At what pressure does the volume per atom of Bi4Te4SeS (C2/m) come to 27.5 Å³, within 0.2 Å³? I answered this with PET-MAD-S 1.6+D3(BJ) calculations in UPET 0.3.1. Because the available runs cover just 0, 2, 4, 6 and 8 GPa, the question can only be answered to the resolution of these settings.

The search began with a run at 2 GPa, giving 30.3 Å³.

It is known that pressure lowers the volume per atom. As the result up to this point was too high, this pointed towards 4 GPa, which gave 29.2 Å³.

A linear estimate from the last two runs puts the target at roughly 7.1 GPa, so the next run was at 8 GPa, the closest setting available. It gives 27.6 Å³.

As this falls within the tolerance, no further runs were needed.